Search among crystals that contain strontium for a target formation energy

To find which of 13 crystals that contain strontium reaches a formation energy of -3.0194 eV/atom within 0.1000 eV/atom, the formation energy is calculated for one candidate after another with MACE-MPA-0 in MACE.

Candidates and their volume per atom, from prior calculations:

| candidate | volume per atom (Å³) |
|---|---|
| SrSnPb2 (P4/mmm) | 31.087 |
| Sr2ZrHfP4 (P-1) | 23.000 |
| SrCu2Ge2 (I4/mmm) | 19.107 |
| BaSrAlGa7 (Cm) | 22.458 |
| SrZrGa4Pd4 (P4mm) | 18.830 |
| SrCaCd2O4 (P4/mmm) | 15.435 |
| SrRu2PbO6 (Amm2) | 12.674 |
| SrHfO3 (P4/mbm) | 13.958 |
| Sr2LaHfO6 (Fm-3m) | 16.801 |
| Sr2NbAlO6 (P4/mmm) | 12.525 |
| SrScTaZnO6 (F-43m) | 12.670 |
| SrCaTi2O6 (I-42m) | 11.882 |
| SrCaPb2S6 (I-42m) | 28.129 |

For crystals that contain strontium, previous results link a larger volume per atom to a higher formation energy in most cases, which informs the next choice. The first candidate is SrScTaZnO6, with a calculated formation energy of -2.5218 eV/atom. Too high. The next choice is SrCaTi2O6, whose volume per atom is smaller at 11.882 Å³. It yields -3.2807 eV/atom. To bring the value up, Sr2NbAlO6 is taken next, with a larger volume per atom of 12.525 Å³. It gives -3.0549 eV/atom. This is the crystal that was looked for, after three runs.